## Finding the biaxial strain in the (0001) plane that gives Na3LiS4 (P-3m1) the right band gap

Calculations with PBE in CP2K are used to track down the biaxial strain in the (0001) plane at which the band gap of Na3LiS4 (P-3m1) comes to 1.25 eV, allowing a margin of 0.01 eV. Before these calculations, the crystal structures had been relaxed with a different method, PBEsol. Runs are available at -2.4, -1.2, 0, +1.2 and +2.4 % and at no other settings.

The first run, at 0 %, gives 1.27 eV. This result is above the target, and one run alone cannot show which way the setting should move, so the next run is made at -1.2 %, giving 1.21 eV. Settings -1.2 % and 0 % sit next to each other in the available range, and the target of 1.25 eV falls between their results. Neither is close enough to count, however. The best that can be offered is 0 %, which gives 1.27 eV, together with a linear estimate of about -0.4 % for where the target would be reached.